Using UPET 0.3.1 with PET-OMat-S, we go through 13 crystals that contain cobalt, one at a time, to find a transverse speed of sound of 2.7 km/s within 0.1 km/s. The candidates and their mean atomic mass, which is known in advance, are as follows.

```
candidate     structure  mean atomic mass (u)
Mn5Fe4Co6Ni        Fmmm                 56.90
Nb2Co3Ni       P6_3/mmc                 70.22
Co4B3              C2/c                 38.31
Fe2CoPt2           I4mm                112.16
FeCo2Pd            P4mm                 70.03
MnFeCo             Cmmm                 56.57
CoPt3        Cu3Au type                161.04
K2InCoF6          Fm-3m                 36.59
MnCo2NiB2            Cm                 42.19
Ti3Co2Pt2Si          Pm                 84.96
Mn4Co2SiGe        P-4m2                 54.79
FeCoSiGe           P2_1                 53.87
FeCo2NiB4          Amm2                 34.46
```

In earlier results for crystals that contain cobalt, mean atomic mass and transverse speed of sound mostly move in opposite directions: a higher mean atomic mass tends to mean a lower transverse speed of sound.

First up is Co4B3. Its transverse speed of sound is 3.5 km/s. We need to come down, so we try a higher mean atomic mass: Ti3Co2Pt2Si at 84.96 u, which gives 2.2 km/s. A linear estimate from the last two results points to a mean atomic mass near 67.02 u. Among those left, FeCo2Pd is closest with 70.03 u, and its result is 2.7 km/s. That lies close enough to 2.7 km/s, so this is the crystal the search was meant to find.